The question in this part is which of 11 crystals of space group Immm that contain selenium has a volume per atom of 25.601 Å³, within 0.300 Å³, where the volume per atom is calculated for one candidate at a time with PBEsol in VASP. Since the mean atomic mass is already available for every candidate, it is given in the following table.

| candidate | mean atomic mass (u) |
|---|---|
| Sr2PdSe3 | 86.43 |
| ZnPb2TeSe2 | 127.55 |
| Mg3Zn2Se5 | 59.85 |
| Cd3Te2Se | 111.90 |
| Mg5Zn2Se7 | 57.51 |
| Zn2BeSe3 | 62.78 |
| Mg2SnSe3 | 67.37 |
| Y3SeS2 | 68.30 |
| Ge5Se4S | 71.11 |
| Zn3Te2Se | 88.39 |
| Cd3Se2S | 87.87 |

Earlier results for crystals of space group Immm that contain selenium show that those with a higher mean atomic mass mostly also have a larger volume per atom, and this trend was used to guide the choice of candidates.

1. Starting with Mg5Zn2Se7, the volume per atom comes out as 19.703 Å³.
2. This is too low, so the next candidate should have a higher mean atomic mass: Zn3Te2Se, with a mean atomic mass of 88.39 u, which gives 21.263 Å³.
3. As this is too low, a crystal with a higher mean atomic mass was needed, so ZnPb2TeSe2 (mean atomic mass of 127.55 u) came next and gave 26.255 Å³.
4. The value is above the target, so the search moves to a candidate with a lower mean atomic mass. This is Cd3Te2Se, whose mean atomic mass is 111.90 u, and it gives 25.492 Å³.

This meets the target of 25.601 Å³ within the tolerance, so the search ends with this crystal after four runs.